## Finding the pressure at which VC (rock salt) reaches a target volume per atom

To find the pressure that gives VC (rock salt) a volume per atom of 8.89 Å³ (within 0.03 Å³), I ran a series of optB88-vdW calculations in CP2K. Only the following settings can be run: 0, 5, 10, 15 and 20 GPa.

I started at 15 GPa, which gives 8.66 Å³. Here it helps to recall that pressure lowers the volume per atom. The value is currently too low, so the next run uses 10 GPa and gives 8.78 Å³. Drawing a straight line through the last two points puts the target near 5.4 GPa. I used 5 GPa, the closest available setting, and got 8.91 Å³. This result is close enough to 8.89 Å³, and the search ends after three runs.